Finding a wanted minimum direct gap among films that contain carbon

The search covers 10 films that contain carbon for a minimum direct gap of 2.7 eV, within 0.1 eV. Each candidate is run separately with r2SCAN in VASP.

The mean nearest-neighbour distance of every candidate is known from earlier calculations and listed below.

```
candidate,crystal structure,film,mean nearest-neighbour distance (Å)
Li2CN2(100),I4/mmm,3.7 Å,1.527
K4HfCS6(010),Imm2,17.0 Å,2.376
Si3C(11-20),P3m1,6.7 Å,1.966
Ge5C(11-20),P3m1,3.8 Å,2.149
SiGe2C(11-20),P3m1,7.1 Å,2.046
MgC2(001),I4/mmm,14.1 Å,1.565
Ba2Li2CS(11-20),P-6m2,8.3 Å,2.404
Mg2C(110),antifluorite,15.3 Å,2.299
SiC(100),C2/m,14.9 Å,1.733
HfSi2C3(110),Cmc2_1,9.9 Å,1.891
```

Earlier results for films that contain carbon show that a larger mean nearest-neighbour distance mostly goes with a smaller minimum direct gap, which guides the choice.

1. First candidate: Ge5C(11-20), with a minimum direct gap of 0.8 eV.
2. To go up, the next choice is MgC2(001), whose mean nearest-neighbour distance of 1.565 Å is smaller. It gives 2.7 eV.

That matches the target of 2.7 eV, so this is the crystal sought, found after two runs.